Calculations with LDA in VASP are used to find out at which strain along the line at right angles to a shortest lattice vector under uniaxial stress the minimum direct gap of In2SeS (single layer) equals 1.486 eV, within 0.010 eV. A relaxation with PBEsol preceded these calculations and provided the crystal structures. Only the following settings are available for runs: 0, +1, +2 and +4 %.

The first run, at +2 %, gives 1.632 eV.

Too high, but a single point says nothing about the slope. We therefore run at 0 %, which gives 1.765 eV.

Drawing a straight line through the last two results, we expect the target near +4.2 %. We run at +4 %, the closest setting available, and obtain 1.487 eV.

Since this is within the tolerance, the search is finished after three runs.